At which thickness of a film with (100) faces does Co2C (Pnnm) attain a work function of 4.818 eV within 0.005 eV? I address this question with PBEsol in VASP 6.6.1. For this question I was limited to 4.3, 6.5, 8.6 and 10.8 Å.

A first calculation at 8.6 Å results in 4.801 eV. This is too low, and a single run does not show which direction to take, so I run a second calculation at 4.3 Å. It gives 4.862 eV.

Since the results at 4.3 Å and 8.6 Å bracket the target, I choose 6.5 Å, between them, and obtain 4.816 eV. This matches the target of 4.818 eV within the tolerance, so I stopped the search after three runs.